# Worked example: which of the crystals that contain iodine has the wanted transverse speed of sound

There are 11 candidates, all of them crystals that contain iodine. We want one with a transverse speed of sound of 1.76 km/s, accurate to 0.03 km/s. The calculations use MACE-MPA-0, run in MACE 0.3.16.

We already know the mean nearest-neighbour distance for every candidate from earlier calculations. They are collected in the following table.

| candidate | mean nearest-neighbour distance (Å) |
|---|---|
| CsRbICl (P4mm) | 3.430 |
| RbKSnI6 (Pc) | 3.092 |
| CsCaI3 (Cmcm) | 3.321 |
| Ba3SrI4O2 (Cm) | 2.902 |
| CsNaI2 (P-3m1) | 3.492 |
| NaYBiI (P4/mmm) | 3.168 |
| Cs2AuPI6 (P4/mmm) | 3.087 |
| CsGeI2Br (P4/mmm) | 3.165 |
| SrLi4Se2I2 (P4/mmm) | 2.725 |
| Cs2GaAuI6 (P4/mmm) | 3.148 |
| Li6I3N (P-3m1) | 2.495 |

For crystals that contain iodine, earlier results link the mean nearest-neighbour distance to the transverse speed of sound. A larger mean nearest-neighbour distance mostly comes with a lower transverse speed of sound. The search follows this trend.

1. The first candidate is Ba3SrI4O2. Its transverse speed of sound comes out as 1.35 km/s.
2. That value is too low. A smaller mean nearest-neighbour distance should help, so we try Li6I3N (2.495 Å). The result is 2.20 km/s.
3. We draw a straight line through the last two results. It reaches the target near a mean nearest-neighbour distance of 2.706 Å. The closest candidate left is SrLi4Se2I2 (2.725 Å), which gives 1.75 km/s.

This lies within the tolerance. The search therefore stops at this crystal.